Matching a wanted formation energy within crystals that contain indium

The question here is which of 12 crystals that contain indium has a formation energy of -0.11 eV/atom, within 0.02 eV/atom. We calculate the formation energy for one candidate at a time, using PBE+D3(BJ) in SIESTA.

From earlier calculations, the volume per atom of each candidate is already known. The values are listed below.

```
candidate           volume per atom (Å³)
Ga3InSe4 (P3m1)                    25.67
GaInS2 (R3m)                       24.03
AlGa2In3Se4S2 (Cm)                 25.84
In2BrN (R3m)                       23.85
GaInSe2 (Pmn2_1)                   27.53
AlGa3In2Sb6 (P3m1)                 31.41
GaIn3Sb2As2 (Pmm2)                 30.68
Cs2InAgCl6 (Fm-3m)                 29.32
In8As3P5 (Pm)                      27.10
AlIn7As8 (P-42m)                   28.19
AlInBiSb (R3m)                     33.93
Al2In3Bi2As3 (R3m)                 30.26
```

To choose among the candidates, we relied on a trend seen in earlier results for crystals that contain indium: a larger volume per atom mostly comes with a higher formation energy.

We start with AlGa2In3Se4S2, which gives -0.60 eV/atom. Too low, so we move to a larger volume per atom. The candidate Cs2InAgCl6 has 29.32 Å³ and gives -1.68 eV/atom. Against expectation, Cs2InAgCl6 took us further from the target. The volume per atom is clearly not the only factor, so we keep searching. Since the value is too low, the next choice is AlInBiSb, with a larger volume per atom of 33.93 Å³. Its result is 0.04 eV/atom. Too high, so we move to a smaller volume per atom. The candidate AlGa3In2Sb6 has 31.41 Å³ and gives -0.07 eV/atom. A straight-line estimate through the latest two results gives a volume per atom of about 30.49 Å³. Of the candidates not yet calculated, GaIn3Sb2As2 lies nearest, at 30.68 Å³, and yields -0.12 eV/atom. This crystal is the one the search was after. Finding it took five runs in total.